This section looks for the biaxial strain in the (0001) plane that gives Ge2PbC (P3m1) a Fermi velocity of 5.678 ×10⁵ m/s, within 0.010 ×10⁵ m/s. All runs use optB88-vdW in SIESTA. The crystal structures had been relaxed with rev-vdW-DF2 before these calculations. Calculations are available only at -3, -2, -1 and 0 %.

At -1 %, the first run gives 5.586 ×10⁵ m/s. This is below the target. A second point is needed to see the trend. At 0 % the value is 5.584 ×10⁵ m/s. The value moved away from the target. So the search turns to -2 %, on the other side. The value there is 5.680 ×10⁵ m/s. This value is close enough to the target. The search is complete. The runs interpolate to about -1.98 % for a value of exactly 5.678 ×10⁵ m/s.